Using VASP with PBEsol, we change the share of Sr replaced by Pb for SrTe (rock salt) until its lattice parameter a lies within 0.0090 Å of 6.5155 Å. Runs can be done only at 0, 25, 50, 75 and 100 %.

We start at 50 % and obtain 6.5394 Å. The result is above the target, and the direction to move is not yet known. A run at 100 % gives 6.4420 Å. The next run, at 75 %, lies inside the bracket formed by 50 % and 100 %, which contains the target. It gives 6.4920 Å. Neither 50 % nor 75 %, two neighbouring settings, gives a result within the tolerance, although 6.5155 Å lies between their results. 75 % comes closest with 6.4920 Å. The interpolated setting is about 63 %.